We looked for the biaxial strain in the (001) plane that brings the mean nearest-neighbour distance of NbW3SeS7 (Pm) to 2.403 Å, with a tolerance of 0.001 Å, using LDA in SIESTA 5.4.2. Only the settings -2, -1, 0, +1 and +2 % were possible for the runs.

The run at +2 % comes out at 2.420 Å.

Our current value is too high. From physics we expect that stretching a crystal usually moves its atoms apart. Following that, we chose 0 %, and it gave 2.409 Å.

A linear estimate based on the last two runs gives about -1.1 %. We ran -1 %, as close to that as possible, and obtained 2.404 Å.

That lies within the tolerance of the target, so no more runs are needed.